# Matching the formation energy of In2AsN (Pmc2_1) to a target value through the share of In replaced by Ga

The aim is a formation energy of 0.014 eV/atom for In2AsN (Pmc2_1), within 0.006 eV/atom. The share of In replaced by Ga required is searched for with PBEsol in ABINIT. Calculations are available for 0, 25, 50, 75 and 100 % only.

A first run at 50 % gives -0.048 eV/atom. As the result is too low and its dependence on the setting is not yet known, 100 % is tried as a second point. It yields -0.251 eV/atom. Linear estimation from the last two results gives about 35 %. At 25 %, the nearest setting available, 0.001 eV/atom is obtained. Since the last step fell short, the setting is moved further in the same direction, to 0 %. This yields 0.017 eV/atom. This result lies within the tolerance, so no further runs are made.